At which pressure does the lattice parameter a of TiHgSbN (P3m1) come to 4.04 Å, within 0.02 Å? Calculations with PBE in VASP answer this. The data set covers 0, 2, 4, 6 and 8 GPa and no intermediate settings.

Starting at 0 GPa gives a value of 4.36 Å.

So far the result is too high, and pressure usually shortens the lattice parameters. This points to 4 GPa as the next setting. It gives 4.05 Å.

This is within the tolerance, so the search ends here.